### A screen of crystals of space group P2_1/m by density

Which of 9 crystals of space group P2_1/m has a density of 7.8 g/cm³, within 0.1 g/cm³? This is answered by calculating the density of one candidate at a time, with PBEsol in the unnamed plane-wave code.

For every candidate, the mean atomic mass is already known. It is given in the following table.

| candidate | mean atomic mass (u) |
|---|---|
| Al2Ni | 38 |
| Al6S7 | 30 |
| Ge3P2N2 | 44 |
| Ni4SiGe3 | 60 |
| MgSnO2 | 44 |
| AlAu | 112 |
| Mg2CdO3 | 35 |
| In2TeS | 97 |
| VWO4 | 50 |

Among crystals of space group P2_1/m, earlier results suggest that a higher mean atomic mass mostly goes with a higher density. The search uses this to choose the next candidate. AlAu is calculated first, with a result of 11.0 g/cm³. The last result is too high, so a crystal with a lower mean atomic mass is next: Ni4SiGe3, whose mean atomic mass is 60 u. It gives 7.8 g/cm³. This is the crystal that was looked for, found after two runs.